Finding the biaxial strain in the (001) plane at which PtSn3Se8 (C2/m) has a given band gap

The task is to find the biaxial strain in the (001) plane at which PtSn3Se8 (C2/m) has a band gap of 0.386 eV. A deviation of 0.005 eV is allowed. Each run is a calculation with rev-vdW-DF2, done in VASP 6.6.1. The runs can be done at -1, -0.5, 0, +0.5 and +1 %. No other settings are possible.

The first run is at 0 %. It gives 0.363 eV. The value falls short of the target. A second point is needed to see the trend. At +0.5 % we get 0.388 eV.

The run at +0.5 % gives 0.388 eV, within the tolerance. The answer is +0.5 %, found after two runs. The exact target of 0.386 eV would lie at about +0.460 %, by interpolation between the runs.